## The density across crystals that contain arsenic and the search for a match

Among 10 crystals that contain arsenic, we look for one with a density of 6.8 g/cm³, within 0.2 g/cm³, calculating the density with MACE-MPA-0 in MACE for one candidate at a time.

Below, the candidates are listed together with their known mean atomic mass.

| candidate | mean atomic mass (u) |
|---|---|
| Al3Ga5As4P4 (R3m) | 53.3 |
| GaIn3As4 (R3m) | 89.2 |
| AlGa3In2AsP5 (Cm) | 58.0 |
| Al2BSbAs2 (Imm2) | 56.1 |
| ErCuAs2 (P4/nmm) | 95.2 |
| Ca3ZrAs2C (P-6m2) | 53.3 |
| AlInAs2 (Amm2) | 72.9 |
| TaNb3As2P2 (Cm) | 83.9 |
| Li2AlAuAs2 (R3m) | 64.6 |
| Al3GaIn2As6 (Cm) | 69.2 |

For crystals that contain arsenic, earlier results indicate that the density is mostly higher where the mean atomic mass is higher. We rely on this when choosing candidates. First in line is ErCuAs2. Its density is 8.5 g/cm³. The result exceeds the target, which points to a lower mean atomic mass. We therefore take TaNb3As2P2 (83.9 u) and obtain 8.5 g/cm³. Since the value is too high, the next candidate should have a lower mean atomic mass. We chose Al3GaIn2As6, with 69.2 u, and found 4.5 g/cm³. Drawing a straight line through the last two points, we expect the target at a mean atomic mass of roughly 77.7 u. AlInAs2, at 72.9 u, is the nearest of those remaining and gives 5.7 g/cm³. Our results, together with the rule that guided the search, narrow the mean atomic mass of the wanted crystal to a window from 72.9 u to 83.9 u. No untried candidate lies in that window, so the search ends here after four runs. The closest result was 5.7 g/cm³ for AlInAs2.